The search covers 12 films with (11-20) faces that contain nitrogen. The target is a minimum direct gap of 1.1 eV with a tolerance of 0.1 eV, and each candidate is calculated singly with PBE in VASP.

The starting point is the mean nearest-neighbour distance of each candidate, taken from earlier calculations. The table lists them.

```
candidate         crystal structure                    film  mean nearest-neighbour distance (Å)
AlGaAsN(11-20)                 P3m1                   7.2 Å                                2.014
ZnSiN2(11-20)                   R3m                   9.2 Å                                1.771
Al3In2N5(11-20)                   –  8 Å, In at the surface                                1.940
GaAlN2(11-20)                     –  8 Å, Ga at the surface                                1.872
Al2Ga2PN3(11-20)               P3m1                   8.3 Å                                1.943
BN(11-20)                  wurtzite                   3.8 Å                                1.462
In5As2P2N(11-20)                R3m                   6.2 Å                                2.458
ScAl2InN4(11-20)               R-3m                   6.2 Å                                1.956
In2AsN(11-20)                  P3m1                   7.9 Å                                2.263
AlBN2(11-20)                   P3m1                   7.2 Å                                1.597
Y2ScAlN4(11-20)                 R3m                   8.2 Å                                2.130
Ga2AsN(11-20)                   R3m                   5.5 Å                                2.065
```

Among films with (11-20) faces that contain nitrogen, a larger mean nearest-neighbour distance mostly goes with a smaller value of the minimum direct gap, according to earlier results. The search uses this relation.

For the first candidate, ScAl2InN4(11-20), the minimum direct gap is 0.2 eV.

Since the result is too low, a candidate with a smaller mean nearest-neighbour distance is chosen. AlBN2(11-20) has a mean nearest-neighbour distance of 1.597 Å and gives 2.4 eV.

A straight line through the last two results puts the target at a mean nearest-neighbour distance of about 1.809 Å. Of the remaining candidates, ZnSiN2(11-20) comes nearest, with 1.771 Å. It gives 1.1 eV.

This crystal is therefore the one sought, and the search ends.